The study searches 10 crystals that contain cadmium for one with a Fermi velocity of 11.2 ×10⁵ m/s, within 0.5 ×10⁵ m/s. We compute the Fermi velocity for one candidate after another, using WC in FLEUR. The crystal structures stem from an earlier r2SCAN relaxation. For every candidate, we know the mean atomic mass in advance, as the table shows.

```
candidate         mean atomic mass (u)
LiCdAuSn (F-43m)                108.76
CdAg (CsCl type)                110.14
CdSe (rock salt)                 95.69
Li2InCd (F-43m)                  60.28
InCd2Pd (F-43m)                 111.52
Cd2SeS (P4/mmm)                  83.96
CdO (rock salt)                  64.20
CdAu3 (Fm-3m)                   175.83
CdAu (CsCl type)                154.69
LiCdH2 (P4/mmm)                  30.34
```

The choice follows a trend in earlier results for crystals that contain cadmium: a higher mean atomic mass usually comes with a higher Fermi velocity. The first candidate is LiCdH2, and its Fermi velocity comes out as 9.0 ×10⁵ m/s. The result falls short of the target. We therefore pick Li2InCd, whose mean atomic mass is higher at 60.28 u, and obtain 10.9 ×10⁵ m/s. With this result the search finds its crystal and stops after two runs.